For Ni3RuSi8 (Cmmm), the mean nearest-neighbour distance depends on the biaxial strain in the (001) plane. The aim is a mean nearest-neighbour distance of 2.3619 Å, within 0.0010 Å. We calculate it with MACE-MPA-0 in MACE 0.3.16. Calculations are available only at the following settings: -1, -0.5, 0, +0.5 and +1 %.

The first run, at +0.5 %, gives 2.3720 Å. So far the result is too high. It is known that stretching a crystal usually moves its atoms apart. The search therefore moves to 0 %. The value there is 2.3692 Å.

A straight line through the last two runs reaches the target at about -1.30 %. The nearest available setting is -1 %. It gives 2.3600 Å. Between -1 % and 0 % the value must pass the target. The setting -0.5 % lies in that interval. It gives 2.3651 Å. Neither -1 % nor -0.5 % gives a result within the tolerance, although the target of 2.3619 Å lies between them. No other setting lies in between. The closest result is 2.3600 Å, from -1 %. A straight line between the two points meets the target near -0.81 %.

The table below lists all runs described above, in the order in which they were made.

```
strain (%)  mean nearest-neighbour distance (Å)
0.5                                      2.3720
0                                        2.3692
-1                                       2.3600
-0.5                                     2.3651
```